This section identifies a crystal among 14 crystals of space group Pc whose formation energy equals -1.5039 eV/atom within 0.2000 eV/atom. Each candidate is calculated in turn with PBEsol in Quantum ESPRESSO 7.5.

We list the volume per atom of all candidates, taken from earlier calculations, in the table below.

| candidate | volume per atom (Å³) |
|---|---|
| HfNbO4 | 10.65 |
| SiGeO4 | 15.26 |
| ZrGeO4 | 10.53 |
| TaNbW2Si6Ge2 | 14.23 |
| ZnSe2C2 | 15.11 |
| HgSe2C2 | 26.11 |
| ZrWN2O2 | 10.86 |
| Cs2ZnCdO3 | 18.41 |
| CaZrHg2S4 | 23.20 |
| NaLiI2O6 | 16.83 |
| Na2CaZrS4 | 20.86 |
| HfTiO4 | 10.73 |
| MgCdHg2Te4 | 34.34 |
| CdSe2C2 | 16.91 |

We select candidates using earlier results for crystals of space group Pc, in which a larger volume per atom mostly accompanies a higher formation energy.

1. The first candidate is SiGeO4, whose formation energy comes out at -2.2448 eV/atom.
2. To bring the value up, we move to Na2CaZrS4, which has a larger volume per atom (20.86 Å³). Its result is -1.5787 eV/atom.

This crystal is therefore the one we look for, and the search ends.